The question here is which pressure gives Ti2GeSnO8 (P3) a density of 2.6 g/cm³, within 0.1 g/cm³. I calculated it with PBEsol in Quantum ESPRESSO 7.5. I have 0, 1.5, 3 and 6 GPa to choose from when setting up runs, and nothing in between.

Starting at 1.5 GPa, I get 2.8 g/cm³. The result so far is too high. Since pressure raises the density, I moved to 0 GPa, which gives 2.5 g/cm³. This meets the target of 2.6 g/cm³ within the tolerance, and I stopped after two runs. If I interpolate between runs, the setting for exactly 2.6 g/cm³ is about 0.50 GPa.